The question here is at which strain along [100] under uniaxial stress the density of CuSbS2 (Pnma) reaches 4.846 g/cm³, within 0.007 g/cm³. Calculations with PET-MAD-S 1.6 in UPET 0.3.1 answer it. Keep in mind that we can only run the calculations at -1.5, 0, +1.5 and +3 %, so the answer has to be one of those settings.

The first run, at 0 %, gives 4.945 g/cm³.

The current result is too high, and stretching a crystal usually lowers its density. Putting those two together, the next setting to try was +3 %. It gave 4.847 g/cm³. This result is within the tolerance, which ends the search.